## Picking a crystal from crystals of space group P6_3/mmc that contain oxygen by its minimum direct gap

This page records a search among 10 crystals of space group P6_3/mmc that contain oxygen for a minimum direct gap of 3.240 eV (tolerance 0.100 eV). Calculations were done one by one with HSE06 in VASP 6.6.1. Before these calculations, the structures had been relaxed with PBE. I had the mean atomic mass for every candidate beforehand. Here it is:

```
candidate,mean atomic mass (u)
GeO2,35
LiAlO2,16
YScO3,36
GaCuO2,41
SiO2,20
ScInO3,42
Na2O,21
AlAuO2,64
SrTiO3,37
SnO2,50
```

The choice follows a trend seen earlier among crystals of space group P6_3/mmc that contain oxygen, where a higher mean atomic mass mostly goes with a smaller minimum direct gap.

1. I started with AlAuO2, which gives 2.751 eV.
2. Below the target, so I went to a lower mean atomic mass. SnO2 (50 u) gives 3.159 eV.

This is the crystal I was looking for, so the search ends here.